Searching among films with (11-20) faces for a prescribed ionisation energy

Calculations with PBEsol in ABINIT are performed on one candidate at a time to find which of 13 films with (11-20) faces has an ionisation energy of 3.614 eV, within 0.100 eV.

Earlier calculations provide the band gap for each candidate, as summarized below.

| candidate | crystal structure | film | band gap (eV) |
|---|---|---|---|
| CsNbF6(11-20) | R-3 | 4.0 Å | 5.71 |
| Ga3As2P(11-20) | P3m1 | 3.9 Å | 1.59 |
| GaAlN2(11-20) | P3m1 | 6.3 Å | 2.28 |
| Zn5Cd3Hg2O10(11-20) | – | 8 Å, Hg at the surface | 1.04 |
| ZrSiC2(11-20) | R3m | 6.6 Å | 0.75 |
| Sc2TeSeO(11-20) | R3m | 5.5 Å | 1.33 |
| LuYO3(11-20) | P3m1 | 7.2 Å | 2.69 |
| GeS(11-20) | R3m | 11.3 Å | 0.79 |
| AlP(11-20) | wurtzite | 5.8 Å | 1.23 |
| InGaZnO4(11-20) | R3m | 8.3 Å | 1.36 |
| K4HgP2(11-20) | R-3m | 8.4 Å | 0.40 |
| AlSb(11-20) | wurtzite | 10.9 Å | 1.07 |
| LiAlO2(11-20) | R-3m | 9.8 Å | 3.53 |

Among films with (11-20) faces, a larger band gap has been found in earlier results to go mostly with a higher ionisation energy, and the selection was guided accordingly.

Calculation of GaAlN2(11-20) as the first candidate yields 5.916 eV. The value is too high, and ZrSiC2(11-20), having a smaller band gap of 0.75 eV, is therefore examined. It gives 3.674 eV. The target of 3.614 eV is reached within the tolerance, and the search was completed after two runs with this crystal.